# Searching among crystals of space group P4/mmm for a chosen minimum direct gap

This search asks which of 11 crystals of space group P4/mmm reaches a minimum direct gap of 3.47 eV, with a tolerance of 0.10 eV. The calculations use WC in GPAW and treat the candidates one by one.

We can draw on earlier calculations here, since they give the volume per atom of every candidate. The table that follows summarizes them.

```
candidate  volume per atom (Å³)
BaZrGa2O6                 11.53
SrCa2SbN                  24.00
Mg3ZnO4                    9.49
Cs2TaNbO6                 13.77
LaYAl2O6                  10.40
Ba2ZrSnO6                 14.30
SrCa2AsN                  22.62
KLaSn2O6                  13.33
SrCa2PN                   22.07
HfSF2                     20.61
K2TaNbO6                  12.66
```

A helpful pattern comes from earlier results for crystals of space group P4/mmm: when the volume per atom is larger, the minimum direct gap is mostly smaller. We use this to decide where to look.

1. The first candidate is BaZrGa2O6, and the calculation gives a minimum direct gap of 2.14 eV.
2. That falls short of the target, so we move to a smaller volume per atom and calculate Mg3ZnO4 (9.49 Å³). The result is 3.52 eV.

Since this result falls within the tolerance, we have found the crystal that matches 3.47 eV, after two runs.